Using SIESTA at the PBE level, we search for the strain along [110] under uniaxial stress that brings the maximum zone-centre phonon frequency without LO shift of NiPt2Ru (P4/mmm) to 206.4 cm⁻¹ within 0.4 cm⁻¹. Within this study, simulations are restricted to -3.6, -2.4, -1.2 and 0 %.

Initially, at 0 %, the value is 202.7 cm⁻¹.

Here the first setting, taken from one end of the range, gave too low a result. Consequently, the search moves to -2.4 %, which gives 206.3 cm⁻¹. This lies within the tolerance of the target, so the search ends after two runs.